Calculations with PET-MAD-S 1.6 in UPET 0.3.1 are made for one candidate after another, to find which of 10 crystals that contain silver has a maximum zone-centre phonon frequency without LO shift of 247.23 cm⁻¹ within 20.00 cm⁻¹.

Known values of the mean atomic mass for the candidates are as follows.

\begin{tabular}{lr}
\hline
candidate & mean atomic mass (u) \\
\hline
KAgSnF6 (F-43m) & 42.19 \\
AlCuAgPt (Pmmm) & 98.37 \\
Cu5AgSn2 (Pm) & 82.88 \\
ZrAg5 (P4/mmm) & 105.10 \\
AgAu2Sb2 (I4/mmm) & 149.07 \\
In8CuAg3 (C222) & 108.81 \\
InAg6Bi (Pmm2) & 121.38 \\
SrAgSi3 (I4mm) & 55.95 \\
CuAgB2H8 (P3m1) & 16.76 \\
LiAg2Ge (Heusler) & 73.83 \\
\hline
\end{tabular}

Among crystals that contain silver, a higher mean atomic mass has in earlier results mostly gone with a lower maximum zone-centre phonon frequency without LO shift. The search makes use of this. The search begins with CuAgB2H8. Its maximum zone-centre phonon frequency without LO shift is calculated as 2474.90 cm⁻¹. Since the result is too high, AgAu2Sb2 is chosen next for its higher mean atomic mass of 149.07 u. The result is 159.10 cm⁻¹. The value lies below the target. The next candidate has a lower mean atomic mass: In8CuAg3, at 108.81 u, which gives 182.06 cm⁻¹. The result falls short of the target, so the search turns to a lower mean atomic mass. With ZrAg5, whose mean atomic mass is 105.10 u, the value is 176.15 cm⁻¹. With ZrAg5, the value moved the wrong way, despite the guide. The mean atomic mass does not account for everything, and further candidates are calculated. As the value is below the target, AlCuAgPt is tried next, having a lower mean atomic mass (98.37 u). It yields 244.85 cm⁻¹. With 244.85 cm⁻¹, AlCuAgPt meets the target of 247.23 cm⁻¹. In all, five runs were made.